**Which of the crystals that contain sodium has the effective hole mass we are after**

Which of the 12 crystals that contain sodium has an effective hole mass of 1.103 mₑ, give or take 0.070 mₑ? I checked one candidate at a time with r2SCAN+rVV10 calculations in VASP 6.6.1. Here is the minimum direct gap for each candidate, taken from earlier calculations:

| candidate | structure | minimum direct gap (eV) |
|---|---|---|
| Na2Cu2TeSe | P4mm | 0.8 |
| Na2AlGaS4 | I-4 | 3.8 |
| NaLiTa2O6 | Amm2 | 3.4 |
| NaCNO | R3m | 5.1 |
| Na3SbO4 | P-43n | 2.9 |
| NaReO4 | I4_1/amd | 4.2 |
| NaCuI2 | R-3m | 2.0 |
| NaN3 | R-3m | 4.8 |
| NaTlO2 | R-3m | 1.2 |
| NaTlS2 | R-3m | 1.2 |
| Na2TaNbO6 | C2 | 4.4 |
| NaScSn2O6 | P4/mmm | 2.9 |

The guide here was a trend from earlier results for crystals that contain sodium, in which a larger minimum direct gap mostly comes with a larger effective hole mass. First up was Na3SbO4, with a result of 3.083 mₑ. With the result too high, Na2Cu2TeSe came next because of its smaller minimum direct gap (0.8 eV). It gave 0.325 mₑ. The value was below the target. Going to a larger minimum direct gap meant NaCuI2, at 2.0 eV, which gave 1.110 mₑ. That matches the target of 1.103 mₑ, so the search among the crystals ended here after three runs.